**Screening films with (100) faces for a given minimum direct gap**

Question: which of 11 films with (100) faces reaches a minimum direct gap of 1.13 eV, within 0.10 eV? I compute candidates one by one using PBEsol in VASP.

Earlier calculations supply the following mean nearest-neighbour distances for the candidates.

```
candidate	crystal structure	film	mean nearest-neighbour distance (Å)
GaAlN2(100)	Pmn2_1	4.7 Å	1.840
TiSnO4(100)	I-4m2	3.8 Å	1.901
TiGeO4(100)	Pmn2_1	8.7 Å	1.803
Y2Sc3N5(100)	C2/m	9.5 Å	2.137
GaIn2As3(100)	Imm2	6.3 Å	2.517
RbC2N3(100)	–	9 Å, N at the surface	1.488
ScGaO3(100)	C2/m	12.5 Å	1.884
SiGeO4(100)	P-42_1m	8.6 Å	1.770
Ga2In3P5(100)	C2	13.5 Å	2.422
HfO2(100)	–	12 Å, O at the surface	2.015
AlGaInN3(100)	P2_1	4.9 Å	1.906
```

I rely on a trend from earlier results for films with (100) faces: those whose mean nearest-neighbour distance is larger mostly have a minimum direct gap that is smaller.

1. I start with TiSnO4(100), which gives 3.32 eV.
2. Too high. I pick Ga2In3P5(100), with a larger mean nearest-neighbour distance of 2.422 Å, and get 1.20 eV.

This is the crystal I was looking for, so the search ends here.